The question was which of 11 crystals of two elements has a Fermi velocity of 2.43 ×10⁵ m/s, to within 0.10 ×10⁵ m/s. I calculated the Fermi velocity for one candidate at a time with SCAN in GPAW 26.7.0. These calculations start from structures relaxed earlier with PBE+D3(BJ). The mean atomic mass of each candidate, which was already available, is shown in the table that follows.

```
candidate  structure  mean atomic mass (u)
TiTe2      CdI2 type                   101
NbS2             R3m                    52
CuI2          P4/mmm                   106
TaS2       CdI2 type                    82
PtTe2      CdI2 type                   150
WGe2          I4/mmm                   110
SnTe2      CdI2 type                   125
HfTe2      CdI2 type                   145
TaS2             R3m                    82
NbTe2      CdI2 type                   116
CoI2          P4/mmm                   104
```

Past results for crystals of two elements show the mean atomic mass and Fermi velocity rising together for the most part, with a higher mean atomic mass generally meaning a higher Fermi velocity. That shaped the order of the search.

I started with SnTe2, which came out at 10.15 ×10⁵ m/s.

Since the result is above the target, I picked NbS2, whose mean atomic mass is lower, at 52 u. It came out at 2.46 ×10⁵ m/s.

This crystal fits the target, so no further candidates needed checking.